Finding the pressure that gives V (bcc) a chosen density of states near the Fermi level

For V (bcc), the question is at which pressure the density of states near the Fermi level reaches 1.667 states/eV per atom, within 0.004 states/eV per atom. Calculations with SCAN in GPAW 26.7.0 answer it one run at a time. The calculations can only be carried out at a fixed set of settings, namely 0, 2.5, 5, 7.5 and 10 GPa.

We begin at 0 GPa, which gives 1.692 states/eV per atom.

The first run already used a setting at one end of the available range, and its result came out too high. That leaves only settings on one side to try, so the next run uses 5 GPa. It gives 1.645 states/eV per atom.

A straight line through the last two runs reaches the target at about 2.7 GPa. The nearest available setting is 2.5 GPa, which gives 1.668 states/eV per atom.

This result is within the tolerance, which brings the search to an end.